The question is which pressure brings the density of SiSn3O8 (P2/m) to 6.679 g/cm³, within 0.020 g/cm³. Calculations with rigid-ion Morse in LAMMPS answer it. Runs are possible only at 0, 5, 10 and 20 GPa.

At 0 GPa, the first result is 6.430 g/cm³. The value so far is too low. It is known that pressure raises the density. This points to 5 GPa. The run there gave 6.564 g/cm³. A straight line through the last two runs reaches the target near 9.3 GPa. The nearest available setting is 10 GPa. It gives 6.688 g/cm³. This meets the target of 6.679 g/cm³ within the tolerance. The search stops after three runs.